# The biaxial strain in the (111) plane needed for a target volume per atom in CsCl (CsCl type)

For CsCl (CsCl type) we search for the biaxial strain in the (111) plane that gives a volume per atom of 33.952 Å³ within 0.040 Å³. Each run is a PBEsol calculation in Quantum ESPRESSO. The setup allows runs at -1, -0.5, 0, +0.5 and +1 % and at nothing in between.

At −0.5 % the result is 33.339 Å³.

The value so far is too low. Since stretching a crystal usually gives it more volume, the next setting to try is +0.5 %, which gives 33.734 Å³.

The linear estimate from the two latest results is about +1.05 %. At +1 %, the nearest available setting, the result is 33.948 Å³.

That meets the target of 33.952 Å³ within the tolerance, so no further runs are needed.

Below is the full list of runs, in the same order as they were made.

```
strain (%)  volume per atom (Å³)
−0.5                      33.339
0.5                       33.734
1                         33.948
```